For AlH3 (R-3c), the strain along [0001] under uniaxial stress is varied until the mean nearest-neighbour distance comes within 0.001 Å of 1.704 Å. All runs use r2SCAN in GPAW. Calculations can be run at -2, -1, 0, +1 and +2 % and at no other settings.

The search starts at 0 %. The result there is 1.708 Å. So far the result is too high. Since stretching a crystal usually moves its atoms apart, the search moves to −1 %. The value there is 1.706 Å. By a straight line through the last two results, the target lies at about −2.0 %. −2 % is the nearest setting that can be used. It gives 1.703 Å. This lies close enough to the target of 1.704 Å. The search stops after three runs.

Runs, in the order performed:

| strain (%) | mean nearest-neighbour distance (Å) |
|---|---|
| 0 | 1.708 |
| −1 | 1.706 |
| −2 | 1.703 |